## A search among crystals that contain indium for a given band gap

This search goes through 9 crystals that contain indium to find one with a band gap of 1.37 eV within 0.10 eV. The calculations use PBE in SIESTA 5.4.2, one crystal at a time.

Previous calculations have established the mean nearest-neighbour distance of each candidate. These values are collected here.

| candidate | structure | mean nearest-neighbour distance (Å) |
|---|---|---|
| InCu2AuSn2 | I4mm | 2.757 |
| InB2AsN2 | Cm | 1.605 |
| In5Sb2As2P | R3m | 2.702 |
| AlGaIn2O6 | P-6m2 | 1.993 |
| La4Sc3InO12 | P-1 | 2.173 |
| In3Ni3Sb2 | Pmm2 | 2.607 |
| Sc2GaIn2N5 | Cm | 2.230 |
| AlIn2N3 | Imm2 | 2.006 |
| Li3AlGaInO6 | Cm | 2.029 |

For crystals that contain indium, previous results indicate that the band gap is mostly smaller where the mean nearest-neighbour distance is larger. This trend is used to choose candidates.

The search begins with In5Sb2As2P. Its calculated band gap is 0.00 eV. The result lies below the target. We therefore move to a smaller mean nearest-neighbour distance and calculate Sc2GaIn2N5 (2.230 Å), which yields 1.37 eV. This crystal therefore meets the requirement, which completes the search.